Goal: find the thickness of a film with (11-20) faces at which the ionisation energy of GaAlP2 (P3m1) reaches 5.692 eV, within 0.010 eV. We run PBE calculations in VASP. We can run the calculations only at 3.9, 5.8, 7.8 and 9.7 Å.

We start at 9.7 Å and get 5.615 eV.
The value from the first run, at an end of the range, is too low. The search therefore continues on the remaining side with 5.8 Å, and the result is 5.722 eV.
The runs at 5.8 Å and 9.7 Å enclose the target. At 7.8 Å, between the two, we obtain 5.692 eV.
This is within the tolerance, so the search stops here.